Which of 11 crystals of space group P3m1 has a maximum zone-centre phonon frequency without LO shift of 713.7 cm⁻¹, within 20.0 cm⁻¹? To find out, I calculated the maximum zone-centre phonon frequency without LO shift for one candidate at a time. I used PET-OMat-S in UPET 0.3.1.

Earlier calculations provide the mean nearest-neighbour distance of all candidates. These values are listed below.

```
candidate	mean nearest-neighbour distance (Å)
Ti2TaSiC4	1.986
CaAl2InAs	2.756
TiAlIr	2.666
In4Au3Sn2	2.897
Hg2PCl	2.578
TaVMoP3	2.447
Ge6SnPb	2.582
GePbAsN	2.295
In3BSbP3	2.452
AlIn4BN6	1.966
HfVRuN3	2.120
```

Among crystals of space group P3m1, a larger mean nearest-neighbour distance mostly goes with a lower maximum zone-centre phonon frequency without LO shift. This is known from earlier results. It helps us choose the next candidate. The search begins with CaAl2InAs. Its maximum zone-centre phonon frequency without LO shift is 241.5 cm⁻¹. This result is too low. So the next candidate should have a smaller mean nearest-neighbour distance. I chose GePbAsN, with a mean nearest-neighbour distance of 2.295 Å. It gives 494.0 cm⁻¹. The last result is below the target. So I looked for a smaller mean nearest-neighbour distance. Ti2TaSiC4 has a mean nearest-neighbour distance of 1.986 Å and gives 764.9 cm⁻¹. Following a linear estimate, the target should lie at a mean nearest-neighbour distance of about 2.044 Å. No remaining crystal is closer to this than HfVRuN3, at 2.120 Å. Its result is 545.0 cm⁻¹. After four runs, no matching crystal was found. The search rule and the earlier results set the expected mean nearest-neighbour distance between 1.986 Å and 2.120 Å. However, no untried candidate has a mean nearest-neighbour distance in this interval. The nearest result belongs to Ti2TaSiC4, with a value of 764.9 cm⁻¹.